Pressure as a means of setting the density of states near the Fermi level of InAu (Cmmm)

Calculations with PW91 in FLEUR MaX-R8.1 are used to locate the pressure at which the density of states near the Fermi level of InAu (Cmmm) reaches 0.271 states/eV per atom to within 0.002 states/eV per atom. The geometries were taken from a preceding relaxation with PBE. Runs are limited to 0, 1.5, 3, 4.5 and 6 GPa, and no intermediate settings are available.

A first calculation is made at 0 GPa and gives 0.413 states/eV per atom. At the extreme setting used first, the value was too high. Settings on one side are therefore the only ones left, and 1.5 GPa was tried next. It gave 0.271 states/eV per atom. This agrees with the target of 0.271 states/eV per atom within the tolerance, and the search ends after two runs.